Among 10 crystals that contain zirconium, the one with a formation energy of −2.9389 eV/atom is to be found, to within 0.1000 eV/atom. The candidates are calculated one at a time in Quantum ESPRESSO with PBE. The mean nearest-neighbour distance of each candidate is known from earlier calculations and is listed in the following table.

| candidate | mean nearest-neighbour distance (Å) |
|---|---|
| ZrHfTi2O8 (I-4m2) | 1.8618 |
| Zr3HfO8 (P2) | 2.0505 |
| ZrHfMo4 (F-43m) | 2.8353 |
| Zr3Nb2C5 (I4/mmm) | 2.2714 |
| ZrHf2CN2 (Imm2) | 2.2767 |
| Zr2HfGeO8 (Cm) | 1.9943 |
| ZrSbS2 (Pmm2) | 2.6904 |
| ZrHfSi2O8 (I-4) | 1.7462 |
| Zr2Co2SbAs (R3m) | 2.5305 |
| ZrCd3 (Cu3Au type) | 3.1265 |

Earlier results for crystals that contain zirconium show that those with a larger mean nearest-neighbour distance mostly have a higher formation energy. This is used to guide the choice of the next candidate.

1. A value of −3.1950 eV/atom is obtained for ZrHfTi2O8, the first candidate.
2. This result is too low, so a crystal with a larger mean nearest-neighbour distance is chosen next: Zr2HfGeO8, whose mean nearest-neighbour distance is 1.9943 Å. It gives −2.9125 eV/atom.

This result lies within the tolerance, and the search among the crystals is stopped here after two runs.